Using TPSS in VASP, we compute the effective hole mass of 11 crystals that contain scandium one by one until a candidate reaches 3.7 mₑ within 0.1 mₑ. For each candidate, the minimum direct gap is known from earlier calculations, as the following table shows.

```
candidate  structure  minimum direct gap (eV)
Sc5AlN6          R32                      1.7
ScTaPb2O6      Fm-3m                      2.6
Sc5InN6         P2/m                      0.6
ScPS4            I-4                      1.7
ScTaPb2O6       Amm2                      2.8
ScTaSn2O6      Fm-3m                      1.9
Sc2ZrPbO6        R32                      2.4
Sc5InN6        P-6m2                      1.4
ScAlO3           R3m                      3.2
ScAl3O6           Cm                      4.5
Sc3InO6           Cm                      3.7
```

In earlier results for crystals that contain scandium, crystals with a larger minimum direct gap mostly show a larger effective hole mass. The search relies on this trend.

1. For Sc5InN6 (P-6m2), the first candidate, the calculation gives 0.3 mₑ.
2. To bring the value up, we move to ScAl3O6, which has a larger minimum direct gap (4.5 eV). Its result is 3.7 mₑ.

The value matches the target of 3.7 mₑ within the tolerance, so this crystal ends the search after two runs.